The aim is to find the strain along [010] under uniaxial stress that brings the transverse strain of Al5GaInAs7 (Cm) to 0.255 %, with a tolerance of 0.050 %. Runs were done with PET-OMat-S in UPET 0.3.1. Apart from -2, -1, +1 and +2 %, no settings are accessible to the runs.

Starting at +1 %, the result is -0.243 %. The value so far is too low. Since a crystal that is stretched in one direction usually shrinks across it, the next run uses -1 %, which gives 0.246 %. The target is reached at -1 %, where 0.246 % is obtained. This took two runs.